Of 12 crystals that contain tin, one with a longitudinal speed of sound of 7.1 km/s, within 0.1 km/s, is sought. Each candidate is calculated in turn with SevenNet-l3i5 in SevenNet 0.13.0. Volume per atom of the candidates, from earlier calculations:

| candidate | volume per atom (Å³) |
|---|---|
| TiSn3S8 (R-3m) | 23.51 |
| Cu4Au3PdSn4 (Amm2) | 18.41 |
| Si3Sn2C (P321) | 20.90 |
| NiCu4Au3Sn4 (Amm2) | 17.98 |
| Ti6InSn (Pm-3) | 18.02 |
| Mg4SiGe2SnO12 (P1) | 11.43 |
| GeSnO4 (P-42_1m) | 11.15 |
| ZnSnN2 (P2_1/c) | 14.61 |
| SnPb4Se5 (I4/mmm) | 29.67 |
| CuAg2PtSn2 (Immm) | 19.35 |
| SiGeSnO6 (P1) | 15.15 |
| SnS (rock salt) | 24.96 |

Earlier results for crystals that contain tin show that those with a larger volume per atom mostly have a lower longitudinal speed of sound. This guides the choice among the candidates.

For Ti6InSn, the first candidate, the longitudinal speed of sound is 5.0 km/s.

The result falls short of the target. Next: GeSnO4, whose volume per atom is smaller (11.15 Å³). Result: 7.1 km/s.

This meets the target of 7.1 km/s, so the search ends with this crystal.